### Identifying a crystal of specified minimum direct gap among crystals of three elements

The question addressed is which of 13 crystals of three elements reaches a minimum direct gap of 1.56 eV, within 0.30 eV. The minimum direct gap is obtained candidate by candidate from G0W0@PBE calculations in VASP. Structural relaxation was carried out beforehand with a different method, PBEsol.

As a basis for the selection, the table lists the previously known mean atomic mass of each candidate.

| candidate | structure | mean atomic mass (u) |
|---|---|---|
| Sr3SbCl3 | Pm-3m | 70 |
| Al4As3P | R3m | 45 |
| Ga2CS | R3m | 46 |
| Hf3SiO8 | C2/m | 58 |
| TiGeC2 | P3m1 | 36 |
| CsCaH3 | cubic perovskite | 35 |
| ZrPdSn | half-Heusler | 105 |
| ScAlO3 | R3c | 24 |
| Na4SeS | P4/mmm | 34 |
| Ga3AlN4 | P3m1 | 37 |
| SnSiO4 | Cmmm | 35 |
| CsKF2 | P4/mmm | 53 |
| NaAsF6 | R-3 | 26 |

For crystals of three elements, earlier results indicate that the minimum direct gap is mostly smaller where the mean atomic mass is higher. This trend is used to choose the next candidate. TiGeC2 is calculated first. Its minimum direct gap is 1.97 eV. This is too high, so a crystal with a higher mean atomic mass is taken next. The choice is Ga3AlN4, with a mean atomic mass of 37 u, and it gives 3.61 eV. The result for Ga3AlN4 moved away from the target, contrary to the rule of thumb. The mean atomic mass is evidently not the only factor, and the search continues. Since the result is too high, the search moves to a higher mean atomic mass. The candidate CsKF2, whose mean atomic mass is 53 u, gives 8.44 eV. The value obtained for CsKF2 runs counter to the rule of thumb and lies further from the target. Other influences besides the mean atomic mass are thus at work, and the search goes on. As the result exceeds the target, the next candidate should have a higher mean atomic mass. ZrPdSn, at 105 u, is chosen and yields 1.59 eV. This crystal therefore meets the target of 1.56 eV, and the search concludes after four runs.